The 11 crystals of space group Pm-3m considered here are calculated one at a time with SevenNet-0 in SevenNet, until one gives an elastic constant C11 of 346.82 GPa within 10.00 GPa. The following table gives, for each candidate, the mean nearest-neighbour distance as found in earlier calculations.

```
candidate	mean nearest-neighbour distance (Å)
Cd3SnO	2.556
SrSn3Te4	3.279
Ba3SiO	2.957
CoPd3Si8	2.361
Zr3HfN4	2.299
Ge4Te3Se	2.969
Ga3InN4	2.218
Ca3InO	2.636
Mg3ZnO4	2.139
Mn4N	2.027
Zr3InN4	2.314
```

The choice is guided by earlier results for crystals of space group Pm-3m, in which a larger mean nearest-neighbour distance is mostly accompanied by a lower elastic constant C11. The search begins with SrSn3Te4, which gives 93.98 GPa. The value lies below the target, so Cd3SnO, whose mean nearest-neighbour distance of 2.556 Å is smaller, is calculated next, giving 82.61 GPa. The value for Cd3SnO departs from the target rather than approaching it, so the mean nearest-neighbour distance is only a partial guide. With the result below the target, Mn4N follows, having a mean nearest-neighbour distance of 2.027 Å, which is smaller. Its result is 350.74 GPa. That result is within the tolerance, and this crystal is therefore the one sought.